Using PBEsol in GPAW, we determined the biaxial strain in the (110) plane required for the minimum direct gap of AlBP2 (P-4m2) to equal 0.352 eV within 0.010 eV. Runs are available at -2.25, -1.5, -0.75 and 0 % and at no other settings.

The first calculation, at 0 %, gave 0.589 eV. An extreme setting was used for the first run, and its value exceeded the target. The remaining candidates therefore all lay to one side of it. Moving to -1.5 % gave 0.428 eV.

A linear estimate based on the last two runs places the target near -2.21 %. We therefore calculated at -2.25 %, the closest available setting, and obtained 0.346 eV. The result is within the tolerance, and no further runs were needed. In total the search took three runs.

The following table gathers every run mentioned in this section, arranged in the order in which each was made.

| strain (%) | minimum direct gap (eV) |
|---|---|
| 0 | 0.589 |
| -1.5 | 0.428 |
| -2.25 | 0.346 |